For Ge2Pb5C3 (P3m1), the pressure is varied until the density comes to 9.227 g/cm³, within 0.040 g/cm³. The calculations use r2SCAN in VASP 6.6.1. Calculations are limited to 0, 1.5, 3 and 4.5 GPa.

At 0 GPa, the result is 8.488 g/cm³.
The current value is too low. Since pressure raises the density, the next run uses 3 GPa, which gives 9.046 g/cm³.
The last two results, joined by a straight line, reach the target at about 4.0 GPa. At 4.5 GPa, the nearest available setting, the result is 9.248 g/cm³.
This matches the target within tolerance. Three runs in total.